# Finding a suitable mean nearest-neighbour distance among crystals of space group P6_3/m

We ask which of 10 crystals of space group P6_3/m has a mean nearest-neighbour distance of 2.13 Å, within 0.04 Å. The mean nearest-neighbour distance is calculated with PET-OMat-S in UPET, one candidate at a time.

We start from the mean atomic mass of the candidates, which is known and listed here.

```
candidate  mean atomic mass (u)
Ge3As4                       74
Li2CO3                       12
Ge3Sb4                      101
Sn3As4                       94
Y3Cu2                        79
Sr3GaN3                      54
Sr3AlN3                      47
Sn3P4                        69
LaBr3                        95
Ge3N4                        39
```

Among crystals of space group P6_3/m, a higher mean atomic mass has mostly gone together with a larger mean nearest-neighbour distance in earlier results, and the search makes use of this.

Starting with Ge3N4, we obtain a mean nearest-neighbour distance of 1.85 Å. As the value is too low, the next candidate should have a higher mean atomic mass. For Sr3GaN3, with 54 u, the calculation gives 2.20 Å. A linear estimate from the last two results suggests a mean atomic mass near 51 u. The closest remaining candidate is Sr3AlN3, with 47 u, which yields 2.15 Å. This crystal is therefore the one being looked for, and the search stops.